### Selecting one of the crystals of space group P6_3mc by its maximum zone-centre phonon frequency without LO shift

This section searches 13 crystals of space group P6_3mc for a maximum zone-centre phonon frequency without LO shift of 1010.88 cm⁻¹, with a tolerance of 40.00 cm⁻¹. The maximum zone-centre phonon frequency without LO shift is calculated for each candidate in turn, with r2SCAN+D3(BJ) in the unnamed code.

The following values of mean nearest-neighbour distance come from earlier calculations on the candidates.

```
candidate,mean nearest-neighbour distance (Å)
BiTeI,3.1177
ZnS,2.3212
MoSiC2,1.9228
WSe2,2.5285
CdS,2.5320
CuSeCN,1.5057
ZrSiC2,1.9672
BiTeBr,3.0482
BiTeF,2.6921
HfGeO4,1.7633
BiTeCl,2.9866
TiGeO4,1.7407
MgS,2.4382
```

Earlier results for crystals of space group P6_3mc show that those with a larger mean nearest-neighbour distance mostly have a lower maximum zone-centre phonon frequency without LO shift. This guides the choice of the next candidate.

The search starts with BiTeCl, whose maximum zone-centre phonon frequency without LO shift comes out as 195.96 cm⁻¹. The value falls short of the target. Next is ZnS, which has a smaller mean nearest-neighbour distance (2.3212 Å), and it gives 347.44 cm⁻¹. The result is below the target. The next candidate, TiGeO4, has a smaller mean nearest-neighbour distance of 1.7407 Å and gives 1058.02 cm⁻¹. On a straight line through the two latest results, the target corresponds to a mean nearest-neighbour distance near 1.7792 Å. Next is HfGeO4, the closest of those left at 1.7633 Å. It gives 1037.82 cm⁻¹. This is the crystal the search was looking for, found after four runs.